Finding the biaxial strain in the (0001) plane at which GaAlN2 (P3m1) reaches a given band gap

The band gap of GaAlN2 (P3m1) depends on the biaxial strain in the (0001) plane. We seek the setting that gives 2.95 eV, within 0.02 eV, using calculations with rSCAN in GPAW. The admissible settings for a run are 0, +1, +2 and +3 %. No other values can be treated.

A first calculation at 0 % gives a value of 3.41 eV. The first run was made at the extreme setting, and the value obtained is too high. Only settings on one side remain, so +1 % is taken next. It gives 3.34 eV. The last step went in the right direction but not far enough, so we go further, to +3 %. This gives 2.96 eV. This value is close enough to 2.95 eV, and the search is complete after three runs.